Here the aim is to adjust the shear strain between [100] and [001] until the minimum direct gap of AlGa2N3 (I-4m2) comes within 0.01 eV of 2.39 eV. Each run is a calculation with PBE in FLEUR. It should be mentioned that the crystal structures were taken from an earlier relaxation with PBEsol. In the present case, a calculation can be run at 0, +1.5, +3 and +4.5 % only.

We begin at 0 % and obtain 2.46 eV. Since the first run sat at the edge of the available settings and its value was too high, the remaining settings all lie on one side. Of these, +1.5 % is tried next and gives 2.44 eV. Assuming a straight line through the two most recent points, we expect the target at about +5.2 %. The run at +4.5 %, the nearest available setting, gives 2.32 eV. The last two runs define a straight line, which crosses the target at approximately +2.7 %. At the nearest available setting, +3 %, we obtain 2.38 eV. Since this value is close enough to the target of 2.39 eV, the search is complete. It took four runs.

All of the calculations described above are gathered below, listed in the order in which they were made.

| strain (%) | minimum direct gap (eV) |
|---|---|
| 0 | 2.46 |
| 1.5 | 2.44 |
| 4.5 | 2.32 |
| 3 | 2.38 |